## Search over biaxial strain in the (0001) plane for the volume per atom of Al5As4P (R3m)

Sought: the biaxial strain in the (0001) plane that gives Al5As4P (R3m) a volume per atom of 21.318 Å³ ± 0.030 Å³. Method: GFN1-xTB. Program: tblite. Calculations are available only at -1, -0.5, 0, +0.5 and +1 %.

An initial calculation at +0.5 % gives 21.730 Å³. The result is too high. The next setting, 0 %, was taken on the side indicated by the fact that stretching a crystal usually gives it more volume. It gave 21.586 Å³.

A straight line through the last two runs reaches the target at about −0.93 %. The nearest available setting is −1 %, which gives 21.298 Å³. This meets the target within the tolerance. No further runs were made.